Here we search for a density of 3.328 g/cm³, within 0.200 g/cm³, among 11 crystals that contain oxygen. Candidates are calculated one at a time with PBEsol in VASP.

For every candidate, the mean atomic mass is known in advance. Here are the values:

```json
[
  {"candidate": "In2O3", "structure": "P2_1/m", "mean atomic mass (u)": 56},
  {"candidate": "TaSbO5", "structure": "Pmc2_1", "mean atomic mass (u)": 55},
  {"candidate": "TiSi2O6", "structure": "C2", "mean atomic mass (u)": 22},
  {"candidate": "SrHf2PbO6", "structure": "P4_2/mcm", "mean atomic mass (u)": 75},
  {"candidate": "Sc2O3", "structure": "P-42_1c", "mean atomic mass (u)": 28},
  {"candidate": "LuYO3", "structure": "C2/m", "mean atomic mass (u)": 62},
  {"candidate": "ZrNb3O8", "structure": "Pmm2", "mean atomic mass (u)": 41},
  {"candidate": "LaNbO4", "structure": "I4_1/a", "mean atomic mass (u)": 49},
  {"candidate": "LaY2GaO6", "structure": "P3m1", "mean atomic mass (u)": 48},
  {"candidate": "CaTi4Cu3O12", "structure": "Im-3", "mean atomic mass (u)": 31},
  {"candidate": "Ba2GeSnO6", "structure": "P4/mmm", "mean atomic mass (u)": 56}
]
```

We pick candidates with one trend in mind. In earlier results for crystals that contain oxygen, a higher mean atomic mass mostly came with a higher density. First we calculate SrHf2PbO6 and obtain 9.165 g/cm³. That is too high, so the next candidate should have a lower mean atomic mass: CaTi4Cu3O12, with 31 u. It gives 5.094 g/cm³. Too high. Next is TiSi2O6, whose mean atomic mass is lower, at 22 u. Its result is 2.502 g/cm³. A straight line through the last two results puts the target at a mean atomic mass of about 25 u. Of the remaining candidates, Sc2O3 (28 u) comes nearest, and it gives 3.231 g/cm³. The result is within the tolerance, and this crystal is the one the search was after.